One candidate at a time, the mean nearest-neighbour distance of 11 crystals that contain aluminium is calculated with PBEsol in VASP until one comes to 2.4838 Å, within 0.0300 Å.

The mean atomic mass of each candidate is already known and is listed below.

```
candidate   structure  mean atomic mass (u)
ZrHf4Al3        P-6m2                110.77
La3AlC          Pm-3m                 91.14
AlCd2AgSe4      I-42m                 84.44
Al6GaP7           R3m                 32.03
AlGa2BP4          R3m                 37.64
AlIn3AsP3          P1                 67.41
AlGaAg2O4        C2/m                 47.06
NbAl2Ni        I4/mmm                 51.39
Al10WMo          P312                 45.80
AlGa3As2N2       Cmm2                 51.75
Al3InN4          P3m1                 31.47
```

For crystals that contain aluminium, previous results link a higher mean atomic mass to a larger mean nearest-neighbour distance in most cases, which informs the next choice.

The search starts with AlGaAg2O4, which gives 2.0648 Å. To bring the value up, AlCd2AgSe4 is taken next, with a higher mean atomic mass of 84.44 u. It gives 2.4898 Å. This is the crystal that was looked for, after two runs.